# Finding the pressure that gives Ga3InSb4 (R3m) a chosen minimum optical phonon frequency

The task is to find the pressure that brings the minimum optical phonon frequency of Ga3InSb4 (R3m) to 11 cm⁻¹, within 1 cm⁻¹. Each run is a PET-OMat-S calculation in UPET. Only the settings 0, 2, 4 and 8 GPa are open to us.

The search starts at 0 GPa, which gives 29 cm⁻¹. The first run used an extreme setting. Its value is too high. Only settings on one side remain. The next run uses 2 GPa. It gives 28 cm⁻¹. The direction was correct. The step was too short. At 4 GPa, further along, the value is 25 cm⁻¹. We moved in the right direction, but too little. The next setting, 8 GPa, goes further. The result is 11 cm⁻¹. The result is close enough to 11 cm⁻¹. The search is complete after four runs.